**Lattice parameter a of AlRu3W3Si2 (P-62m) as a function of pressure, and where it meets the target**

For AlRu3W3Si2 (P-62m), the aim is to find the pressure at which the lattice parameter a becomes 6.09 Å, within 0.01 Å. This was done with PBE, using VASP. I should say that runs are possible at 0, 2, 4 and 8 GPa and at nothing in between.

The first setting tried was 0 GPa, and it gave 6.15 Å. Up to now the value is too high. It is known that pressure usually shortens the lattice parameters. Following that, the search moves on to 4 GPa, where the result is 6.12 Å.

Going by a straight line through the last two points, the target should be reached near 8.0 GPa. The nearest available setting, 8 GPa, gave 6.10 Å. That meets the target within the tolerance, so there was no need to go further. In all, the search used three runs.